Searching among crystals of space group Imm2 for a given band gap

Our task is to find, among 12 crystals of space group Imm2, a crystal whose band gap equals 2.72 eV within 0.08 eV. Calculations with optB88-vdW in CP2K 2026.2 are carried out for one candidate at a time. The crystal structures used here had previously been relaxed with PBEsol. The mean atomic mass of each candidate is already known and is listed below.

\begin{tabular}{lr}
\hline
candidate & mean atomic mass (u) \\
\hline
HfTi4CN4 & 43.80 \\
P3N5 & 20.37 \\
ZrHfNbN3 & 67.44 \\
ScAlInN3 & 38.13 \\
Zn5TeSe2S2 & 67.66 \\
Sc3AlInN5 & 34.67 \\
ScAlGaN3 & 30.61 \\
As3N5 & 36.85 \\
W3MoC4 & 86.94 \\
ZnCd2Te3 & 112.17 \\
YSc3InN5 & 40.86 \\
Sc2AlIn2N5 & 41.66 \\
\hline
\end{tabular}

For crystals of space group Imm2, earlier results indicate that the band gap is mostly smaller where the mean atomic mass is higher. The choice of candidate is guided accordingly.

We begin with As3N5, for which the calculation gives 1.03 eV.

The value lies below the target, which points to a crystal with a lower mean atomic mass. For P3N5, with 20.37 u, the result is 2.75 eV.

This meets the requirement, and the search is complete after two runs.